# Which biaxial strain in the (001) plane brings the volume per atom of AlCo (CsCl type) to its target value

We have been determining, by calculation with PET-OMAD-S in UPET, which biaxial strain in the (001) plane gives AlCo (CsCl type) a volume per atom of 11.154 Å³ to within 0.010 Å³. The set of settings we were able to run comprises -1.5, -1, -0.5 and 0 % and nothing else.

The first run, at 0 %, gave 11.238 Å³. The value obtained so far was too high, and since stretching a crystal usually gives it more volume, the search moved to -0.5 %, which gave 11.176 Å³.

The last step went in the right direction but not far enough, so we continued further to -1.5 %, which gave 11.073 Å³. The runs at -1.5 % and -0.5 % enclose the target, and a run at -1 %, between the two, gave 11.121 Å³. With the neighbouring settings -1 % and -0.5 % bracketing the target of 11.154 Å³ but neither result within the tolerance, the search concluded without success. Of the two, -0.5 % came nearest, at 11.176 Å³. Linear interpolation between them gives an estimate of about -0.70 %.